At which biaxial strain in the (0001) plane does the volume per atom of ZrHf2S6 (R-3) reach 22.093 Å³, within 0.040 Å³? We answer this with SevenNet-0+D3(BJ) calculations in SevenNet 0.13.0. Keep in mind that runs can be done at -1, 0, +1 and +2 % and nowhere in between.

At 0 %, the first result is 21.561 Å³. The current value is too low. Since stretching a crystal usually gives it more volume, we choose +1 %, and the result is 21.816 Å³. Draw a straight line through the last two results: it hits the target near +2.1 %. The nearest setting we can use is +2 %, and it gives 22.077 Å³. That is close enough to the target of 22.093 Å³, and we are done after three runs.